### Target minimum direct gap: a search across crystals that contain nitrogen

To find which of 15 crystals that contain nitrogen has a minimum direct gap of 0.850 eV within 0.200 eV, I calculated the candidates one by one with r2SCAN in GPAW. All calculations used structures that had previously been relaxed with PBEsol. The table below gives the known mean atomic mass for every candidate.

```
candidate          mean atomic mass (u)
Al2InN3 (Cm)                       35.1
GaAlN2 (R3m)                       31.2
Al2BN3 (I-4m2)                     17.8
Al2Ga3InN6 (P3m1)                  38.5
Sc2GaN3 (P-3m1)                    33.6
Al5GaN6 (Pm)                       24.1
MgPbN2 (R-3m)                      64.9
InBN2 (I-42d)                      38.4
Ga3AlN4 (Pm)                       36.5
InAlN2 (Pmn2_1)                    42.5
ScIn2N3 (P3m1)                     52.8
Si2N2O (Cmc2_1)                    20.0
NaN3 (R-3m)                        16.3
YSc2N3 (Immm)                      36.8
CuCSN (R3m)                        30.4
```

To choose among the candidates, I relied on earlier results for crystals that contain nitrogen: in these, the minimum direct gap is mostly smaller where the mean atomic mass is higher. The first candidate is ScIn2N3, whose minimum direct gap comes out as 1.052 eV. The value is above the target. Moving to a higher mean atomic mass, I calculated MgPbN2, whose mean atomic mass is 64.9 u, and found 0.909 eV. The search therefore ends here, with this crystal as the one sought.